The question here is at which share of In replaced by Ga the Debye temperature of InSb (zinc blende) reaches 252.27 K, within 4.00 K. We'll answer it with PET-OMat-S calculations in UPET 0.3.1. The runs are limited to 0, 25, 50, 75 and 100 %, with nothing in between.

We start at 25 % and get 189.58 K. That's too low, and from one run we can't tell which way to go, so we try 75 %. It gives 225.50 K. The last step went the right way but not far enough, so we go further, to 100 %. That gives 253.81 K. This result meets the target within the tolerance, and with three runs made, we're finished.